### Screening crystals that contain iridium by maximum atomic spin moment

We are looking for a crystal among 13 crystals that contain iridium whose maximum atomic spin moment is 2.7 μB, give or take 0.2 μB. Each candidate is calculated separately with PBE+U in VASP 6.6.1.

The table below lists the volume per atom of each candidate, taken from earlier calculations.

```
candidate,volume per atom (Å³)
Sr6FeIr2O12 (C2/m),14.2
Eu2AlIr4Si4 (Cmcm),18.8
Eu4TlIr (F-43m),32.9
MnIr3O4F6 (Fm-3m),11.2
LiNiIrO4 (P1),10.9
CoPt2IrO6 (Cmmm),11.5
Gd3IrRu (P6_3/m),24.6
Ba3VIr2O9 (P6_3/mmc),13.6
EuIn9Ir2 (P6/mmm),25.1
NaMnIrO4 (P4_322),12.4
La5Gd3Ir2Pb2 (F-43m),30.4
GdIrGe (Pnma),19.4
Ba3Cr2IrO9 (P6_3/mmc),13.5
```

Among crystals that contain iridium, a larger volume per atom mostly goes with a larger maximum atomic spin moment, according to earlier results. That helps us decide which candidate to try.

1. We start with Sr6FeIr2O12, which gives 4.2 μB.
2. We are above the target. The next crystal, LiNiIrO4, has a smaller volume per atom (10.9 Å³) and gives 1.8 μB.
3. Fitting a straight line to the last two results gives a volume per atom of about 12.1 Å³. The best match left is NaMnIrO4 (12.4 Å³), which comes out at 4.4 μB.
4. A straight line through the last two results puts the target at a volume per atom of about 11.4 Å³. Among the remaining candidates, CoPt2IrO6 comes nearest (11.5 Å³), and it gives 2.7 μB.

This is the crystal we were looking for, so the search stops here.